### Among crystals that contain sulfur: which crystal has the band gap we need

Here we search 13 crystals that contain sulfur for a band gap of 5.651 eV. The tolerance is 0.100 eV. We calculate one candidate after the other with B1WC in VASP 6.6.1. Before these calculations, the structures had been relaxed with r2SCAN. We do not need to calculate the mean atomic mass. It is known for all candidates:

```
candidate           mean atomic mass (u)
Ca5SeS4 (C2/m)                        41
Cu2HgSiS4 (Pmn2_1)                    61
Na2BeSnS4 (I-4)                       38
LiCSN (R3m)                           16
ZnS (zinc blende)                     49
AgCSN (R3m)                           41
Zn4SeS3 (P-43m)                       55
Zn2SeS (P-4m2)                        60
Ga2TeSeS (Cc)                         76
BeAu2SnS4 (I-4)                       81
Al2CuAgS4 (I-42m)                     44
CuInS2 (P-4m2)                        61
HfSnS4 (I-4)                          71
```

Earlier results for crystals that contain sulfur link the two properties the opposite way: a higher mean atomic mass mostly comes with a smaller band gap. This holds for crystals that contain sulfur, and we use it to guide the choice.

Our first calculation is for Zn4SeS3. It gives 2.852 eV.

We are below the target. So we look for a lower mean atomic mass. Na2BeSnS4, at 38 u, gives 3.417 eV.

The result is too low. We move to a lower mean atomic mass and take LiCSN (16 u). It gives 5.617 eV.

This is the crystal we were looking for.